We searched 12 crystals of space group P4/nmm for an elastic constant C11 of 162.54 GPa (within 10.00 GPa). The elastic constant C11 of each candidate was computed in turn with PET-OMAD-S in UPET 0.3.1. For reference, the table below lists the mean nearest-neighbour distance of each candidate, taken from earlier calculations.

| candidate | mean nearest-neighbour distance (Å) |
|---|---|
| ZrSiO | 2.229 |
| TiWN | 2.162 |
| CaSiBN | 1.849 |
| ZrSiS | 2.586 |
| HfGeTe | 2.829 |
| MoO3 | 1.800 |
| ZrSiSe | 2.671 |
| CaMgSi | 2.842 |
| BaGa2 | 2.931 |
| RbMgBi | 3.242 |
| CrWO6 | 1.742 |
| ZrVN | 2.083 |

For crystals of space group P4/nmm, earlier results indicate that the elastic constant C11 is mostly lower where the mean nearest-neighbour distance is larger. We rely on this when choosing candidates.

First in line is ZrVN. Its elastic constant C11 is 360.06 GPa.

Since the value is too high, the next candidate should have a larger mean nearest-neighbour distance. We chose BaGa2, with 2.931 Å, and found 44.07 GPa.

The last two results, joined by a straight line, suggest a mean nearest-neighbour distance of about 2.613 Å. Among the remaining crystals, ZrSiS with 2.586 Å is closest. Its result is 240.25 GPa.

A straight line through the last two results puts the target at a mean nearest-neighbour distance of about 2.723 Å. Of the candidates left, ZrSiSe comes nearest, with 2.671 Å, and it gives 201.94 GPa.

To bring the result down, we pick a crystal with a larger mean nearest-neighbour distance, namely CaMgSi (2.842 Å), and obtain 106.27 GPa.

A linear estimate from the two latest results points to a mean nearest-neighbour distance around 2.741 Å, and HfGeTe (2.829 Å) is the nearest candidate still left. It gives 154.11 GPa.

That result lies within the tolerance, which makes this crystal the one sought. The search took six runs in total.